Matching a target ionisation energy within films that contain nitrogen

One at a time, candidates from 10 films that contain nitrogen are calculated with PBEsol in the unnamed code, until one shows an ionisation energy of 5.46 eV within 0.08 eV.

The following values of mean nearest-neighbour distance come from earlier calculations on the candidates.

<table>
<tr><th>candidate</th><th>crystal structure</th><th>film</th><th>mean nearest-neighbour distance (Å)</th></tr>
<tr><td>YSc2InN4(100)</td><td>I-4m2</td><td>4.6 Å</td><td>2.166</td></tr>
<tr><td>Mg2TaN3(010)</td><td>C2/m</td><td>9.2 Å</td><td>2.047</td></tr>
<tr><td>ScAlN2(110)</td><td>P4/mmm</td><td>19.3 Å</td><td>2.103</td></tr>
<tr><td>TiSiN2O(010)</td><td>Cc</td><td>5.8 Å</td><td>1.687</td></tr>
<tr><td>Si3N4(0001)</td><td>P6_3/m</td><td>5.8 Å</td><td>1.663</td></tr>
<tr><td>Sc4AlN5(100)</td><td>I4/m</td><td>10.4 Å</td><td>2.087</td></tr>
<tr><td>Sn3N4(0001)</td><td>P6_3/m</td><td>5.2 Å</td><td>2.010</td></tr>
<tr><td>Zn2GaNO2(100)</td><td>Cmc2_1</td><td>9.6 Å</td><td>1.910</td></tr>
<tr><td>GeN2(001)</td><td>Pa-3</td><td>9.4 Å</td><td>1.614</td></tr>
<tr><td>In5P3N2(11-20)</td><td>R3m</td><td>7.8 Å</td><td>2.274</td></tr>
</table>

Among films that contain nitrogen, a larger mean nearest-neighbour distance has mostly gone with a lower ionisation energy in earlier results, and the search uses this as a guide.

1. The search starts with Zn2GaNO2(100), whose ionisation energy comes out as 5.72 eV.
2. Too high, so Mg2TaN3(010) is tried next, with a larger mean nearest-neighbour distance of 2.047 Å. Its result is 4.62 eV.
3. On a straight line through the two latest results, the target corresponds to a mean nearest-neighbour distance near 1.942 Å. Next is Sn3N4(0001), the closest of those left at 2.010 Å. It gives 5.66 eV.

The search ended without a match. Judging by the results so far and the rule that guided the search, the wanted crystal should have a mean nearest-neighbour distance between 2.010 Å and 2.047 Å, but none of the untried candidates falls in that range. The closest result was that of Sn3N4(0001), at 5.66 eV.